### Search over biaxial strain in the (001) plane for a target mean nearest-neighbour distance of BaTiO3 (Amm2)

The aim is to find the biaxial strain in the (001) plane at which BaTiO3 (Amm2) has a mean nearest-neighbour distance of 2.059 Å to within 0.001 Å. Each run is a PBEsol calculation in VASP 6.6.1. Runs are restricted to -2.4, -1.6, -0.8 and 0 %, with no intermediate settings possible.

At 0 %, the first calculation yields 2.072 Å. The value so far is too high. Since stretching a crystal usually moves its atoms apart, the next run uses −1.6 %, which gives 2.066 Å.

The direction is right, so the search continues further, to −2.4 %, and obtains 2.059 Å. That matches the target of 2.059 Å within the tolerance, and the search stops here.